Tuning the mean nearest-neighbour distance of Sr3V2O7 (I4/mmm) by strain along [001] under uniaxial stress

At which strain along [001] under uniaxial stress does the mean nearest-neighbour distance of Sr3V2O7 (I4/mmm) come to 2.0636 Å, within 0.0010 Å? We answer this with calculations using PET-OMAD-S in UPET. The setup permits runs at -2, -1, 0, +1 and +2 %. No intermediate or further settings enter the calculation.

Starting at 0 %, we find 2.0699 Å. The current value is too high. Since stretching a crystal usually moves its atoms apart, the search moves to -1 %, which gives 2.0631 Å. With this result inside the tolerance around the target of 2.0636 Å, the search concludes after two runs. An interpolation between the runs gives 2.0636 Å at roughly -0.93 %.